At which share of Ti replaced by Sn does the electronic permittivity of TiO2 (rutile) come to 4.616, within 0.100? We find out with r2SCAN in the unnamed code. We can run the calculation only at 0, 25, 50, 75 and 100 %.

We start at 50 %. The result is 5.366. The result lies too high. A single run cannot show the trend. We test 100 % and get 4.118. Fit a straight line to the last two points. It predicts the target at about 80 %. At 75 %, the nearest setting, we obtain 4.664. This lies within the tolerance of the target, so the search ends.